Calculations with r2SCAN+D4 in VASP are used to find, among 8 crystals that contain sodium, one whose mean nearest-neighbour distance equals 2.964 Å within 0.050 Å. One candidate is calculated at a time. The following table gives the known mean atomic mass for all candidates.

```
candidate,structure,mean atomic mass (u)
NaI,P6_3/mmc,74.9
NaAuC2N2,R-3,45.3
NaInBr4,P3m1,76.2
NaMgP,P4/nmm,26.1
NaMgSb,P4/nmm,56.4
NaBr,rock salt,51.4
NaCdCO3F,P-6m2,30.6
NaMgAs,P4/nmm,40.7
```

Earlier results for crystals that contain sodium show that those with a higher mean atomic mass mostly have a larger mean nearest-neighbour distance. This guides the choice of the next candidate. Calculated first, NaMgP has a mean nearest-neighbour distance of 2.682 Å. Too low, so the search moves to a higher mean atomic mass. NaCdCO3F, with 30.6 u, gives 1.723 Å. Against the guiding tendency, the value for NaCdCO3F is further from the target. The search continues, taking this into account, since the mean atomic mass is not decisive on its own. Since the result is below target, NaI is chosen for its higher mean atomic mass of 74.9 u. It gives 3.108 Å. To bring the result down, a crystal with a lower mean atomic mass is chosen, namely NaBr at 51.4 u, and it yields 2.946 Å. With this result the target of 2.964 Å is met within the tolerance, and this crystal is therefore the answer.